Our goal is a substitution energy of -0.824 eV, within 0.100 eV, among 11 gallium-doped crystals that contain carbon. We compute the substitution energy of one candidate after another with r2SCAN in VASP 6.6.1.

Earlier calculations give the change in volume per atom of each candidate:

\begin{tabular}{lrrr}
\hline
candidate & crystal structure & defect & change in volume (\%) \\
\hline
Na2MgC2O6 & R-3 & Ga-doped, cell of 44 atoms & 3.9 \\
B13C2 & R-3m & Ga-doped, cell of 60 atoms & 2.2 \\
ZrSiC2 & R3m & Ga-doped, cell of 28 atoms & 1.2 \\
SiPbC2 & P3m1 & Ga-doped, cell of 36 atoms & 0.8 \\
SnGeSiC & P6\_3mc & Ga-doped, cell of 32 atoms & 0.0 \\
Si3Ge3SnC & Pmm2 & Ga-doped, cell of 32 atoms & -2.5 \\
SnC & zinc blende & Ga-doped, cell of 32 atoms & -1.4 \\
Nb2AlC & P6\_3/mmc & Ga-doped, cell of 32 atoms & -0.1 \\
Si4GeC3 & Pmm2 & Ga-doped, cell of 32 atoms & 0.3 \\
TaSi4C5 & P3m1 & Ga-doped, cell of 40 atoms & -0.9 \\
Ge4SnC & P3m1 & Ga-doped, cell of 24 atoms & -2.8 \\
\hline
\end{tabular}

Among gallium-doped crystals that contain carbon, a larger change in volume per atom mostly goes with a higher substitution energy, according to earlier results. This guides our next pick.

We start with Ga-doped Nb2AlC, whose substitution energy comes out at 0.022 eV. That is too high, so we turn to a crystal with a smaller change in volume per atom: Ga-doped TaSi4C5, with -0.9 %. It gives -0.314 eV. Linear estimate: a change in volume per atom of about -2.1 %. Among the remaining crystals, Ga-doped Si3Ge3SnC (-2.5 %) comes nearest, and its result is -0.772 eV. So this is the crystal we want. The search takes three runs in total.